The aim of this search is to find the pressure at which the lattice parameter c of Al2Ga2Se3S (P3m1) reaches 30.50 Å, within 0.08 Å. Each run is an r2SCAN+D3(BJ) calculation in GPAW 26.7.0. The set of settings for which runs can be carried out is fixed to 0, 1, 2, 3 and 4 GPa.

At 1 GPa, the first calculation gives 31.50 Å. The next setting follows from the fact that pressure usually shortens the lattice parameters. Since the value so far is too high, the run is made at 3 GPa, and the result is 30.75 Å. A linear estimate from the last two results places the target near 3.7 GPa. The next run is therefore at 4 GPa, the closest setting available, and it gives 30.48 Å. That is close enough to the target of 30.50 Å, and the search stops after three runs.